For ZnCoAsBr (R3m), the question is which biaxial strain in the (0001) plane yields a volume per atom of 21.061 Å³ within 0.070 Å³. Calculations with PET-MAD-S 1.6, carried out in UPET 0.3.1, provide the answer. No settings other than -2.4, -1.2, 0, +1.2 and +2.4 % were considered in the runs.

We begin at -2.4 %, where the calculation yields 20.030 Å³.

The current value is too low, and the physics offers a clear guide here: stretching a crystal usually gives it more volume. Following this, the search turns to -1.2 %, where the value is 20.384 Å³.

The last two runs, joined by a straight line, point to roughly +1.1 %. At +1.2 %, the closest setting available, the value is 21.090 Å³.

This meets the target of 21.061 Å³ within the tolerance, which concludes the search after three runs.